Using PET-MAD-S 1.6+D3(BJ) in UPET, we look for the pressure at which ZnCl2 (R-3m) reaches a mean nearest-neighbour distance of 2.452 Å, allowing 0.001 Å either way. Only a fixed set of settings is available for runs, namely 0, 0.5, 1 and 1.5 GPa.

Starting at 0 GPa, we get 2.457 Å. The value so far is too high. Since pressure usually brings the atoms closer together, the next setting to try is 1 GPa, and it gives 2.447 Å.

A linear estimate from the last two runs gives about 0.50 GPa. The nearest setting we can use is 0.5 GPa, and it gives 2.452 Å. This falls inside the tolerance, so the search is finished.

For reference, this is the full list of runs, oldest first:

| pressure (GPa) | mean nearest-neighbour distance (Å) |
|---|---|
| 0 | 2.457 |
| 1 | 2.447 |
| 0.5 | 2.452 |